Screening crystals of three elements by density

Task: among 14 crystals of three elements, find one with a density of 7.4 g/cm³, within 0.2 g/cm³. I compute one candidate at a time, using MACE-MPA-0 in MACE 0.3.16.

The mean atomic mass is known in advance for all candidates:

```
candidate  structure  mean atomic mass (u)
CdPbTe2       I4/mcm                 143.7
Mn6AuIr        P-6m2                  89.9
NbCr2N3         Immm                  39.8
Co2CuTe4      spinel                  98.8
Si5GeN8         R-3m                  23.2
NiSiGe        P4/mmm                  53.1
Al2BiSb        P-4m2                  96.2
HfNb3N4       I4/mmm                  64.2
TiNbAl2      Heusler                  48.7
CaPbO3        I4/mcm                  59.1
TiBeCo2      Heusler                  43.7
Ti2Co3Ag        R-3m                  63.4
InNi2Cu       P4/mmm                  73.9
Al6Au5Pd        C2/m                 104.4
```

I rely on a trend seen in earlier results for crystals of three elements: a higher mean atomic mass usually means a higher density.

The first calculation, for Si5GeN8, gives 4.4 g/cm³. That is below the target. Next is HfNb3N4, with a higher mean atomic mass of 64.2 u. Result: 9.5 g/cm³. Linear estimate: the target lies near a mean atomic mass of 47.3 u. The closest remaining candidate is TiNbAl2 (48.7 u), which gives 4.8 g/cm³. A straight line through the last two results puts the target at a mean atomic mass of about 57.3 u. Of those left, CaPbO3 comes nearest, at 59.1 u. It gives 6.8 g/cm³. The last two results, joined by a straight line, point to a mean atomic mass of about 62.2 u. I pick Ti2Co3Ag, at 63.4 u, and get 7.5 g/cm³. This crystal fits, which ends the search.